**Locating the biaxial strain in the (001) plane at which TiIrSi2 (P2_1/m) attains a prescribed volume per atom**

Calculations with PBEsol in VASP are used to determine the biaxial strain in the (001) plane at which TiIrSi2 (P2_1/m) attains a volume per atom of 14.205 Å³, to within 0.020 Å³. Runs are possible at no settings other than -1, 0, +1 and +2 %, so the question can be answered only to within the spacing of this set.

We begin at 0 %, where the calculation gives 13.952 Å³. It is known that stretching a crystal usually gives it more volume. With the current value too low, this fixes the side on which the search must continue, and the run with +2 % returned 14.215 Å³. With this value inside the tolerance, the search comes to an end. Interpolating between the runs, one would reach exactly 14.205 Å³ at about +1.92 %.